# Search over thickness of a film with (110) faces for the work function of Si3C (Imm2)

Target: work function of Si3C (Imm2) at 4.617 eV ± 0.004 eV. Variable: thickness of a film with (110) faces. Method r2SCAN, program GPAW. Runs are available only at 6.5, 9.7, 12.9 and 16.1 Å.

Initial setting 6.5 Å, result 4.704 eV. Result of the first run is above the target. That run already sat at the limit of the range, so the search can only move one way. 12.9 Å gives 4.643 eV. Still short of the target. Further on at 16.1 Å gives 4.615 eV. The result is close enough to 4.617 eV. Search ends.